Using PET-OMat-S in UPET, I searched for the biaxial strain in the (0001) plane at which the volume per atom of SiO2 (P3_121) equals 13.11 Å³, within a tolerance of 0.03 Å³. Only the settings -0.75, 0, +0.75 and +1.5 % can be run, and no values in between.

The first run, at 0 %, gave 13.29 Å³. It is known that stretching a crystal usually gives it more volume. As the value was too high, the next run used −0.75 %, and the result was 13.13 Å³. With this result the target is met within the tolerance, after two runs.